Solution: tuning the volume per atom of HfTi3O8 (Immm) through the biaxial strain in the (001) plane

I want the biaxial strain in the (001) plane at which HfTi3O8 (Immm) has a volume per atom of 10.97 Å³, to within 0.02 Å³. To find it, I run PBEsol calculations in VASP. Runs are only possible at 0, +0.75, +1.5 and +2.25 %.

My first calculation is at +1.5 %, and the result is 11.12 Å³.

With the value too high, I use the fact that stretching a crystal usually gives it more volume and pick +0.75 % next. This gives 10.98 Å³. This is within the tolerance, so the search ends here after two runs.